This search goes through 10 crystals that contain bismuth to find one with an elastic constant C33 of 56.33 GPa, within 9.00 GPa. The elastic constant C33 is calculated with LDA in CP2K, one candidate at a time. Before we start, let's look at the mean nearest-neighbour distance of each candidate, as found in earlier calculations.

| candidate | structure | mean nearest-neighbour distance (Å) |
|---|---|---|
| YBiI6 | R3 | 2.988 |
| ScAlBi2O6 | P-6m2 | 2.030 |
| Bi2SbTe3 | P3m1 | 3.057 |
| BiI3 | P-31m | 3.068 |
| ZrTiCo2Bi2 | P-4m2 | 2.594 |
| Al3Bi2As | P3m1 | 2.574 |
| GeBi2Se4 | R-3m | 2.774 |
| MnBi2Te2Se2 | R-3m | 2.841 |
| In2BiAs | I-42d | 2.692 |
| Al3BiSbAs | P3m1 | 2.558 |

Here a trend helps: among crystals that contain bismuth, a larger mean nearest-neighbour distance mostly goes with a lower elastic constant C33, according to earlier results. This guides which candidate to try next. First on the list is ScAlBi2O6, which gives an elastic constant C33 of 241.99 GPa. The value lies above the target. A crystal with a larger mean nearest-neighbour distance is therefore next: In2BiAs, whose mean nearest-neighbour distance is 2.692 Å. It gives 66.99 GPa. Using a straight line through the two latest results, the estimate is a mean nearest-neighbour distance of about 2.732 Å. Of the candidates left, GeBi2Se4 (2.774 Å) is closest, and its result is 78.11 GPa. This time the rule of thumb did not hold: GeBi2Se4 took us further from the target. Clearly the mean nearest-neighbour distance is not the only factor, so we go on. Because the result is too high, we choose MnBi2Te2Se2, whose mean nearest-neighbour distance of 2.841 Å is larger. Its result is 61.33 GPa. That value is close enough to the target of 56.33 GPa, and this crystal is the one the search was after. It took four runs.